Matching a target electron affinity within films that contain antimony

We search 12 films that contain antimony for an electron affinity of 3.8 eV, within 0.1 eV, with one PBEsol calculation in GPAW per candidate.

Earlier calculations give the following values of band gap for the candidates.

```
candidate,crystal structure,film,band gap (eV)
GaAlSb2(11-20),R3m,10.9 Å,0.453
Ge15Sb2N18(0001),–,"8 Å, Sb at the surface",0.722
BiSbSe3(010),Cc,7.5 Å,1.013
AlGaSbAs(11-20),R3m,8.3 Å,0.766
Ga5SbAs4(010),Cm,4.1 Å,1.405
Al2SbAs(11-20),P3m1,6.3 Å,0.525
Al6SbAsP4(010),Cm,11.9 Å,0.558
RhSbS(001),P2_13,6.0 Å,0.299
Al2In3SbP4(010),Cm,8.2 Å,1.202
Al3In3SbAs3P2(10-10),P31m,18.6 Å,0.989
Li3Sb(110),Fm-3m,11.5 Å,0.873
Ga2In3Sb5(100),C2,20.1 Å,0.549
```

Among films that contain antimony, a larger band gap has mostly gone with a smaller electron affinity in earlier results. The choice is guided by this.

1. We start with BiSbSe3(010), whose electron affinity comes out as 4.1 eV.
2. Being too high, the result calls for a larger band gap. Al2In3SbP4(010), with 1.202 eV, gives 4.1 eV.
3. Since the result is too high, we turn to a larger band gap and take Ga5SbAs4(010) (1.405 eV). It gives 3.8 eV.

It is thus the crystal sought, identified after three runs.